Suppose we want a crystal with a density of 4.90 g/cm³, give or take 0.30 g/cm³, among 9 crystals of two elements. We calculate the density of the candidates one by one with PBEsol, using ABINIT.

The table below gives the known mean atomic mass of each candidate.

```
candidate    structure  mean atomic mass (u)
AlPt         CsCl type                   111
AlSb       zinc blende                    74
LiAg         CsCl type                    57
SnC             P6_3mc                    65
Ti6O             P-31m                    43
SrSi2        CdI2 type                    48
VC           rock salt                    31
ScAl3       Cu3Au type                    31
PtSe2             Pa-3                   118
```

Among crystals of two elements, earlier results show that the density is mostly higher when the mean atomic mass is higher. This guided which candidate we tried. The first candidate is SnC, and its density comes out as 6.82 g/cm³. That lies above the target, so we move to Ti6O, which has a lower mean atomic mass of 43 u. The calculation gives 4.86 g/cm³. So this is the crystal that was sought, and the search ends at this point.